To establish the strain along the line at right angles to a shortest lattice vector under uniaxial stress at which the maximum zone-centre phonon frequency without LO shift of ZrHfO4 (single layer) equaled 638 cm⁻¹ to within 1 cm⁻¹, a series of PBEsol calculations was run in VASP. Only the settings -1, 0, +1 and +2 % were available for the calculations.

We started at 0 % and obtained 641 cm⁻¹.

The value so far was too high, so a second calculation was performed at −1 % to determine the direction. This gave 646 cm⁻¹.

Drawing a straight line through the last two points gave an estimate of about +0.6 %. The nearest available setting was +1 %, which gave 636 cm⁻¹.

Although the target of 638 cm⁻¹ lay between the results for the neighbouring settings 0 % and +1 %, neither was within the tolerance, and the search therefore found no suitable setting. The best result was 636 cm⁻¹, for +1 %. Interpolating linearly between the two gave an estimate of about +0.6 %.

The following table records every run described above, in chronological order.

```
strain (%)  max. phonon at Γ, no LO shift (cm⁻¹)
0                                            641
−1                                           646
1                                            636
```